This workflow looks for the biaxial strain in the (0001) plane that brings the mean nearest-neighbour distance of Ge2SnSe3 (P-3m1) to 2.8964 Å, with a tolerance of 0.0009 Å. The calculations use PBE in CP2K. Runs are available only at the following settings: -0.5, 0, +0.5 and +1 %.

A first run is made at 0 %. It gives 2.8841 Å.

A result that is too low can be corrected with a known relation, namely that stretching a crystal usually moves its atoms apart. Following it, the search continues at +0.5 %, which gives 2.8903 Å.

A linear estimate from the last two results places the target near +0.99 %. The next run is therefore at +1 %, the closest setting available, and it gives 2.8966 Å.

This result is within the tolerance, so the search ends here.